Which of 12 crystals of three elements has a volume per atom of 12.8 Å³, within 0.7 Å³? The volume per atom is calculated with PBEsol in VASP, one candidate at a time.

Each candidate's mean atomic mass is known beforehand:

| candidate | mean atomic mass (u) |
|---|---|
| SrCu2O3 (Cmmm) | 44 |
| Y4Sb3P (Pm-3m) | 94 |
| TaSnS4 (Cmmm) | 71 |
| Hg5Te4Se (Imm2) | 159 |
| ZnHg4Se5 (R3m) | 126 |
| TiMoGe (P-62m) | 72 |
| MgMn2O4 (I4_1/a) | 28 |
| BaHfN2 (P4/nmm) | 86 |
| Mn2Fe5Ni (Amm2) | 56 |
| LiNO3 (R3m) | 14 |
| CuAsN2 (P1) | 42 |
| Ta2WMo2 (Fmmm) | 148 |

Among crystals of three elements, a higher mean atomic mass has mostly gone with a larger volume per atom in earlier results. The search uses this to pick candidates.

Candidate 1 is MgMn2O4. The calculation gives 10.7 Å³. That is below the target, so the next candidate has a higher mean atomic mass: SrCu2O3, at 44 u. It gives 13.1 Å³. The result is within the tolerance. This is the crystal we were searching for.